At which pressure does the lattice parameter a of W3MoO12 (Pmm2) come to 5.2334 Å, within 0.0040 Å? We find out with r2SCAN in VASP. Our data set gives results at 0, 4, 8 and 12 GPa only.

At 0 GPa the calculation gives 5.3109 Å. Here pressure usually shortens the lattice parameters. Our result is too high, so 4 GPa is the sensible next step. It yields 5.2864 Å. A straight line through the last two runs reaches the target at about 12.7 GPa. The nearest available setting is 12 GPa. It gives 5.2352 Å. This is close enough. We end the search here.